Target mean nearest-neighbour distance among crystals of space group R3m

The 13 crystals of space group R3m are searched for a mean nearest-neighbour distance of 2.3577 Å, within 0.0300 Å, by calculating one candidate at a time with MACE-MPA-0+D3(BJ) in MACE.

The mean atomic mass of each candidate is already known:

| candidate | mean atomic mass (u) |
|---|---|
| Al2Ga3N5 | 33.3 |
| AlGa3SbP3 | 56.4 |
| In4SeS3 | 79.3 |
| ZnHgS2 | 82.5 |
| SrTiO3 | 36.7 |
| Mo4Se7S | 80.7 |
| ZnHgSe2 | 106.0 |
| ZnSnO3 | 46.4 |
| CsBrO3 | 52.2 |
| In2TeSe | 109.1 |
| TiSi4C5 | 22.0 |
| ZnGa2S4 | 47.6 |
| AlGa3P4 | 45.0 |

Earlier results for crystals of space group R3m show that a higher mean atomic mass mostly goes with a larger mean nearest-neighbour distance. This guides the choice among the candidates. For ZnHgSe2, the first candidate, the mean nearest-neighbour distance is 2.5119 Å. Since the value is too high, the search moves to a lower mean atomic mass: ZnHgS2 (82.5 u), giving 2.3888 Å. By a straight line through the last two results, the target lies at a mean atomic mass of about 76.6 u. In4SeS3 (79.3 u) is nearest and yields 2.5658 Å. The result for In4SeS3 goes the wrong way, showing that mean atomic mass is not all that counts. The search continues. Since the value is too high, the search moves to a lower mean atomic mass: CsBrO3 (52.2 u), giving 1.9958 Å. Too low, hence a higher mean atomic mass. AlGa3SbP3, at 56.4 u, gives 2.3794 Å. The result is within the tolerance, and this crystal is the one sought.